We search for the biaxial strain in the (001) plane that brings the density of states near the Fermi level of Li2AlNiO4 (C2/m) to 0.22 states/eV per atom within 0.01 states/eV per atom, using PBEsol in Quantum ESPRESSO 7.5. The setup permits calculations at -3, -1.5, 0, +1.5 and +3 % and at no other settings.

The first run, at -1.5 %, gives 0.29 states/eV per atom.

Too high. Since one point does not fix the direction, a second run at +1.5 % follows and yields 0.22 states/eV per atom. That result meets the tolerance, and the search ends after two runs.